Among 14 crystals of space group Cm, I looked for one with a Young's modulus of 235.3 GPa, within 10.0 GPa. I calculated the Young's modulus with PET-OMAD-S in UPET, one candidate at a time. Earlier calculations give the volume per atom for all candidates. I list them below.

| candidate | volume per atom (Å³) |
|---|---|
| Ge11C | 20.71 |
| Al4SbAs3 | 24.35 |
| Zn3Cd5Te8 | 31.78 |
| Al3GaB2N6 | 9.78 |
| TiTa2Nb2C5 | 10.78 |
| GaIn5As3P3 | 25.86 |
| HfTiCN | 10.75 |
| ZrHfTi2MoN5 | 10.41 |
| Al2Ga2P3N | 18.20 |
| B4Sb2AsP | 14.96 |
| Al2In3SbAs4 | 27.20 |
| Al5SbAs3P | 23.46 |
| Al3CuAg | 15.02 |
| AlGa2BN4 | 9.69 |

For crystals of space group Cm, the earlier data suggest a pattern: the volume per atom and the Young's modulus mostly move in opposite directions. So when I needed a lower Young's modulus, I looked at candidates with a larger volume per atom.

1. I calculated GaIn5As3P3 first. The result was 73.7 GPa.
2. Since the result was too low, the next candidate needed a smaller volume per atom. I chose Al3CuAg, with 15.02 Å³, and got 90.7 GPa.
3. The value lies below the target, so I went on to Al3GaB2N6, whose volume per atom is smaller (9.78 Å³). It gave 233.1 GPa.

The value is close enough to 235.3 GPa, so this crystal is the one I wanted, found after three runs.